**Finding the share of Sb replaced by As that gives Al3GaSb3P (Amm2) a chosen band gap**

In this example we want to find the share of Sb replaced by As at which the band gap of Al3GaSb3P (Amm2) comes to 0.687 eV, within 0.050 eV. We answer this with calculations using rSCAN in GPAW 26.7.0. Before these calculations, the crystal structures had already been relaxed with a different method, PBE. Only 0, 33.3, 66.7 and 100 % are available as settings for the runs, and any answer must be chosen from among them.

Our first calculation, at 66.7 %, yields 1.004 eV. That lies above the target, and one run alone cannot tell us the direction. A second run at 100 % gives 1.618 eV. The direction of the last step was wrong, so we switch to the other side with a run at 33.3 %. This yields 0.659 eV. That is close enough to 0.687 eV, so the answer is 33.3 %, where the value is 0.659 eV. Altogether we needed three runs.